At which strain along [100] under uniaxial stress does the band gap of AlIn3N4 (Pm) hit 0.692 eV, within 0.010 eV? We find out by running r2SCAN calculations in VASP. The settings available for runs are -2, -1, 0, +1 and +2 %, and only those.

At 0 %, the first result is 0.742 eV. That is too high, and one run does not show which way to move, so the second run goes at +2 %. It gives 0.624 eV. A straight line through the last two runs reaches the target at about +0.8 %. The nearest available setting is +1 %, which gives 0.685 eV. Close enough to the target of 0.692 eV, so we are done after three runs.